### Setting the mean nearest-neighbour distance of Ba3Ti2SnO9 (P4/mmm) through the strain along [001] under uniaxial stress

At what strain along [001] under uniaxial stress does Ba3Ti2SnO9 (P4/mmm) reach a mean nearest-neighbour distance of 2.160 Å, to within 0.001 Å? I run rigid-ion Morse calculations in LAMMPS to answer that. I can run the calculations at -1.6, -0.8, 0, +0.8 and +1.6 % and at no other settings.

The first run, at 0 %, gives 2.168 Å.

At this point the result is too high, and stretching a crystal usually moves its atoms apart. That points to -0.8 %, and the run there gives 2.164 Å.

A straight line through the last two results points to about -1.60 %. I run -1.6 %, the closest setting available, and it gives 2.160 Å.

It falls within the tolerance, which ends the search after three runs.

Here are all of those runs in one table, in the order I made them.

```
strain (%)	mean nearest-neighbour distance (Å)
0	2.168
-0.8	2.164
-1.6	2.160
```